The goal is a density of 5.129 g/cm³ for Zn6Te3SeS2 (P31m), within 0.010 g/cm³. We vary the biaxial strain in the (0001) plane and calculate with PET-OMat-S in UPET 0.3.1. Calculations are available only at -1.6, -0.8, 0, +0.8 and +1.6 %.

At 0 %, the result is 5.005 g/cm³.

The current result is too low. It is known that stretching a crystal usually lowers its density. The search therefore moves to −0.8 %, which gives 5.064 g/cm³.

Drawing a straight line through the last two results points to about −1.68 %. At the nearest setting, −1.6 %, the result is 5.126 g/cm³.

The tolerance is met, and the search ends here.